## Solution: choosing one of the crystals that contain antimony by its longitudinal speed of sound

Here I look among 10 crystals that contain antimony for one with a longitudinal speed of sound of 3.39 km/s within 0.10 km/s, calculating each candidate in turn with MACE-MPA-0 in MACE 0.3.16. Below is the mean atomic mass of every candidate, known before the search.

| candidate | mean atomic mass (u) |
|---|---|
| AlIn4Sb2As3 (R3m) | 95.5 |
| Bi2Sb2Te3Se3 (Pm) | 128.1 |
| AlB3Sb2As2 (Pm) | 56.6 |
| Cs2Na2Sb2O5 (Cm) | 57.8 |
| In2SbAs (P4/mmm) | 106.6 |
| Rh2Sb (antifluorite) | 109.2 |
| PbSb2O6 (P-31m) | 60.7 |
| BaSrBiSb5 (P4/mmm) | 130.3 |
| K2TaSbO6 (Fm-3m) | 47.7 |
| GaInSb2 (P4/mmm) | 107.0 |

I choose using a trend from earlier results for crystals that contain antimony: where the mean atomic mass is higher, the longitudinal speed of sound is mostly lower.

For Bi2Sb2Te3Se3, my first candidate, I obtain 2.15 km/s.

The result is below the target. Next I try In2SbAs, whose mean atomic mass is lower (106.6 u), and obtain 3.45 km/s.

With this I have found the crystal for the target of 3.39 km/s after two runs.